Using VASP 6.6.1 with G0W0@r2SCAN, we search for the biaxial strain in the (0001) plane that gives ZrS2 (R-3m) a minimum direct gap of 2.62 eV, accepting any result within 0.01 eV of this value. Before these calculations, the crystal structures had been relaxed with r2SCAN+D3(BJ). Within the present set of calculations, the setting can take only the values -1, -0.5, 0, +0.5 and +1 %, and values in between are not accessible.

Starting at +1 %, we obtain 2.50 eV. With the first run placed at the outermost setting and its result below the target, every remaining candidate lies on one side. The next step is +0.5 %, and it gives 2.53 eV. Drawing a straight line through the two most recent results, we estimate that the target is reached near -1.00 %. We therefore run at -1 %, the closest available setting, and obtain 2.62 eV. The target of 2.62 eV is thus met within the tolerance, which concludes the search.